Selecting from crystals of space group Pmm2 a crystal with a chosen effective electron mass

Calculations with LDA in VASP 6.6.1 are used to find which of 10 crystals of space group Pmm2 has an effective electron mass of 0.497 mₑ, within 0.010 mₑ. They are made for one candidate at a time. The table below lists the band gap of each candidate, as known from earlier calculations.

```
candidate    band gap (eV)
Al6Sb2As3P            0.76
Zr3GeO8               2.12
NaLiTa2O6             2.10
Ba2TiSnO6             2.26
TiSnPb2O6             2.31
BaSrHfTiO6            2.45
Be2Cd2SeS3            1.40
RbLiTa2O6             2.03
KLiTa2O6              2.04
Al3Ga3As2P4           1.18
```

In earlier results for crystals of space group Pmm2, the crystals whose band gap is larger mostly have an effective electron mass that is larger. This trend guides the choice.

For KLiTa2O6, the first candidate, the calculation gives an effective electron mass of 0.463 mₑ. Since the value is too low, the next candidate is Zr3GeO8, with a larger band gap of 2.12 eV. Its result is 0.495 mₑ. This crystal satisfies the search, which ends here after two runs.